Among 12 crystals that contain indium, one with a band gap of 0.5 eV to within 0.1 eV is sought. Each candidate in turn is calculated with HSEsol in the unnamed plane-wave code. The crystal structures had been relaxed beforehand with PBE.

The search can draw on the mean atomic mass of each candidate, already known and given in the table below.

| candidate | mean atomic mass (u) |
|---|---|
| GaIn3Sb4 (Cm) | 112.7 |
| InCuO2 (P3m1) | 52.6 |
| ScGaIn2N4 (I-4) | 50.0 |
| ScAlGa2In4N8 (C2) | 48.9 |
| AlIn2N3 (Cmc2_1) | 49.8 |
| GaIn2P3 (Imm2) | 65.4 |
| In2AsP (R3m) | 83.9 |
| Ga3InSb2As2 (P3m1) | 89.7 |
| Ga3InO6 (Cm) | 42.0 |
| YScInN3 (P3m1) | 48.5 |
| GaInSbAs (P3m1) | 95.3 |
| Sc3Ga2InN6 (C2/m) | 39.4 |

For crystals that contain indium, previous results indicate that the band gap is mostly smaller where the mean atomic mass is higher. The search uses this to select candidates. The calculation for the first candidate, GaIn2P3, yields 1.4 eV. Too high a result calls for a higher mean atomic mass. The choice falls on In2AsP, whose mean atomic mass is 83.9 u, and it gives 0.5 eV. The result agrees with 0.5 eV within the tolerance, which identifies this crystal as the one sought.